**Finding which of the crystals of space group R3m that contain phosphorus reach a wanted minimum optical phonon frequency**

The question is which of 14 crystals of space group R3m that contain phosphorus has a minimum optical phonon frequency within 1.0 cm⁻¹ of 86.3 cm⁻¹. Calculations with r2SCAN in the unnamed code are made for one candidate after another.

Earlier calculations provide the mean nearest-neighbour distance of the candidates. The following table summarises them.

<table>
<tr><th>candidate</th><th>mean nearest-neighbour distance (Å)</th></tr>
<tr><td>In7As6P</td><td>2.6249</td></tr>
<tr><td>In7Sb2As4P</td><td>2.6534</td></tr>
<tr><td>Ga5SbAsP3</td><td>2.4009</td></tr>
<tr><td>Rb4CdAsP</td><td>3.0390</td></tr>
<tr><td>Al4GaAsP4</td><td>2.3765</td></tr>
<tr><td>AlGa2In2P5</td><td>2.3966</td></tr>
<tr><td>Cs4CdAsP</td><td>3.1320</td></tr>
<tr><td>Al5Sb3P2</td><td>2.4922</td></tr>
<tr><td>Al3In2As3P2</td><td>2.4623</td></tr>
<tr><td>Al5As3P2</td><td>2.4055</td></tr>
<tr><td>AlGa4As2P3</td><td>2.3815</td></tr>
<tr><td>Ga4SbAsP2</td><td>2.4108</td></tr>
<tr><td>B5SbAs3P</td><td>2.0537</td></tr>
<tr><td>K4CdAsP</td><td>2.9476</td></tr>
</table>

Within crystals of space group R3m that contain phosphorus, earlier results show a trend. Those whose mean nearest-neighbour distance is larger mostly have a minimum optical phonon frequency that is lower. This trend guides which candidate is taken next.

Al5Sb3P2 is calculated first. The result is 43.9 cm⁻¹.

A result that is too low calls for a smaller mean nearest-neighbour distance. The candidate B5SbAs3P has 2.0537 Å. It yields 86.5 cm⁻¹.

The result meets the target of 86.3 cm⁻¹ within the tolerance. This crystal is the one sought, and the search ends after two runs.